# Selecting one of the crystals that contain gallium by its band gap

Which of 13 crystals that contain gallium has a band gap of 2.86 eV, within 0.08 eV? The band gap is calculated for one candidate at a time with r2SCAN in the unnamed plane-wave code. The crystal structures used here were relaxed beforehand with PBEsol.

The mean atomic mass of each candidate is already known:

```
candidate,structure,mean atomic mass (u)
AlGaAsN,Pmm2,46
GaCu2BiSe4,I-4,90
Ga3InSbAs3,Cm,84
AlGa2In3Sb6,P3m1,103
Al2Ga4AsP5,Pmm2,47
Al2GaInSe6,Cm,71
AlGa2In3AsN5,P3m1,55
Ga3AlN4,Cm,37
GaCuO2,Pna2_1,41
Ti2Ga,P6_3/mmc,55
Ga4Te3Se3,Pm,90
Sc3Ga2InN6,C2/m,39
Al4Ga4As5P3,Pm,53
```

In crystals that contain gallium, mean atomic mass and band gap mostly move in opposite directions, according to earlier results. So a higher mean atomic mass points to a smaller band gap. This guides the choice.

The search starts with Al2GaInSe6. The result is 0.94 eV. The value is too low. So the next pick is Ga3AlN4, whose mean atomic mass is lower, at 37 u. It gives 2.89 eV. This is the crystal that was sought. The search ends.